### Finding the pressure that sets the band gap of MgZnSnO4 (Imma)

For MgZnSnO4 (Imma), the pressure is changed until the band gap is 1.485 eV, within 0.007 eV. All runs are done with PBEsol in ABINIT. Only the values 0, 1.5, 3 and 6 GPa can be sampled in the calculations.

The search begins at 0 GPa, which gives 1.452 eV. Run one used the outermost setting, and the value came out too low. The remaining settings are all on one side. The search moved to 3 GPa. This run gave 1.519 eV.

From a straight line through the last two points, the target lies at about 1.5 GPa. The run at 1.5 GPa gives 1.486 eV. This result lies close enough to the target of 1.485 eV. The search stops after three runs.